The target is a band gap of 0.697 eV, with a tolerance of 0.070 eV, and the candidates are 11 crystals of space group Imm2. Their band gap is calculated individually with rSCAN in GPAW. The crystal structures had previously been relaxed with PBE.

Known values of the mean atomic mass for the candidates are as follows.

```
candidate	mean atomic mass (u)
GaIn2As3	87.35
CoNi2Si3Ge3	53.16
TaWMo2Si4Ge4	79.96
In3SbAs2	102.68
Al3SbAs2	58.76
AlGa2Sb3	88.62
Al2GaAs2P	50.75
SiGeC14	16.80
Al2InAs2P	58.27
AlGa2As3	65.20
Ga3SbAs2	80.13
```

Earlier results for crystals of space group Imm2 show that those with a higher mean atomic mass mostly have a smaller band gap. This guides the choice of the next candidate.

1. Al2InAs2P is calculated first and gives 1.787 eV.
2. The value lies above the target. Choosing a higher mean atomic mass, the next candidate is AlGa2Sb3 at 88.62 u, giving 0.661 eV.

With this result the search among the crystals is complete, after two runs.